We want to find the strain along [111] under uniaxial stress at which SiGe5N8 (F-43m) has a band gap of 1.72 eV, give or take 0.02 eV. The runs use PBEsol in Quantum ESPRESSO 7.5. The settings available for a run are 0, +1.5, +3 and +4.5 %, and nothing in between.

To begin, we calculate at 0 %. The result is 1.91 eV. With the first run at the end of the range already too high, every remaining candidate lies on one side. The workflow picks +3 % and obtains 1.72 eV. Since the value is within the tolerance, the workflow stops at this point.